The target is a maximum gap near the Fermi level of 1.011 eV for ZnTe (zinc blende), within 0.002 eV. To find the share of Zn replaced by Al that gives it, runs with PBE in the unnamed plane-wave code were made. Only the following settings are available for the runs: 0, 3.7, 6.25 and 12.5 %.

The search begins at 3.7 %, which gives 1.017 eV.

Too high so far. A single run cannot show the direction, so the next run is at 0 %, which gives 1.075 eV.

As the last step led away from the target, 12.5 % is tried next, giving 0.899 eV.

Since the results at 3.7 % and 12.5 % bracket the target, 6.25 % is tried next and gives 1.012 eV.

The target of 1.011 eV is met within the tolerance, and no further runs are needed.